# Selecting among crystals that contain nickel by density of states near the Fermi level

Which of 10 crystals that contain nickel has a density of states near the Fermi level of 0.31 states/eV per atom, within 0.01 states/eV per atom? The candidates were calculated one at a time with TM in VASP 6.6.1 to answer this. The calculations start from structures that had already been relaxed with r2SCAN. Known values of the mean atomic mass for all candidates are collected in the following table.

```
candidate            mean atomic mass (u)
NiCu2Pt (P4/mmm)                    95.22
Al2Ni2Cu3Pt3 (Pm)                   94.72
Ta2Ni3 (P4/nmm)                    107.60
NbNi3 (I4/mmm)                      67.25
Al4CoNiRu2 (I4/mmm)                 53.46
LaNiO3 (R-3c)                       49.12
InNiCu2 (P4/mmm)                    75.15
AlNiCu2 (P4/mmm)                    53.19
NiCu4Sn (C2)                        71.93
NiBiO3 (R-3c)                       63.13
```

For crystals that contain nickel, previous results indicate that the density of states near the Fermi level is mostly higher when the mean atomic mass is higher, and the search made use of this.

The first candidate is NbNi3, whose density of states near the Fermi level comes out as 0.42 states/eV per atom. Since the result lies above the target, the next candidate has a lower mean atomic mass. It is NiBiO3, at 63.13 u, and it gives 0.40 states/eV per atom. The value is too high, which points to a crystal with a lower mean atomic mass, and Al4CoNiRu2, whose mean atomic mass is 53.46 u, yields 0.49 states/eV per atom. That Al4CoNiRu2 moves the result away from the target shows that the mean atomic mass is not the only factor at work, and the search carries on. To bring the value down, the search moves to a lower mean atomic mass and takes LaNiO3 (49.12 u), which gives 0.31 states/eV per atom. The value is close enough to 0.31 states/eV per atom to identify this crystal as the one sought, after four runs.